Calculations in SIESTA with AM05 are used here. They should find the biaxial strain in the (001) plane at which ZnSe (zinc blende) reaches a minimum direct gap of 1.324 eV, within 0.007 eV. Each run must use one of the listed settings. These are -1.5, -0.75, 0, +0.75 and +1.5 %.

The search begins at -1.5 %, with a result of 1.396 eV.

The first run used the setting at one end of the range. Its result was too high. Only settings on one side remain, so 0 % comes next. It gives 1.391 eV.

That step went the right way, but not far enough. So +0.75 %, further on, comes next. It gives 1.321 eV.

The result matches 1.324 eV within the tolerance. We stop here.

All runs so far appear in the next table. They are given in the order in which they were made.

```
strain (%)  minimum direct gap (eV)
-1.5                          1.396
0                             1.391
0.75                          1.321
```